The aim was to find, among 10 crystals of three elements, a crystal with a band gap of 6.396 eV within 0.100 eV. Calculations used HSE06@PBE in GPAW, one candidate after another. All structures were first relaxed with r2SCAN.

The table lists the mean atomic mass of each candidate, which was already known.

```
candidate         mean atomic mass (u)
K2GeF6 (Fm-3m)                    29.4
GaI3O9 (P6_3)                     45.7
Al3InN4 (Cm)                      31.5
HfAl2O5 (Cmcm)                    39.1
RbCdCl3 (P6_3mc)                  60.8
NaClO4 (F-43m)                    20.4
InAlSb2 (P-4m2)                   96.3
SrHfO3 (Cmcm)                     62.8
YSbO4 (I4_1/amd)                  45.8
Rb2AgI3 (P-3m1)                  109.9
```

The choice of candidates followed a trend from earlier results for crystals of three elements. In these, the band gap mostly falls as the mean atomic mass rises. InAlSb2 was calculated first. It gives 1.066 eV. The value is too low. The next candidate, NaClO4, has a lower mean atomic mass of 20.4 u and gives 6.348 eV. This is the crystal that was sought.